In this exercise, the biaxial strain in the (001) plane is varied until the minimum direct gap of Al2Ga3As5 (I-4m2) equals 1.300 eV within 0.020 eV. The values are calculated with r2SCAN using VASP. Runs may be carried out at -1, 0, +1 and +2 %, and at no other settings.

At 0 %, the initial run gives 1.464 eV. This is too high. With a single run the direction is not yet known, so a second run is made at +2 %. It gives 1.150 eV. A linear estimate from the last two results places the target near +1.0 %. We therefore run at +1 %, the nearest setting available, and obtain 1.307 eV. This value is close enough to 1.300 eV, and the search is complete after three runs.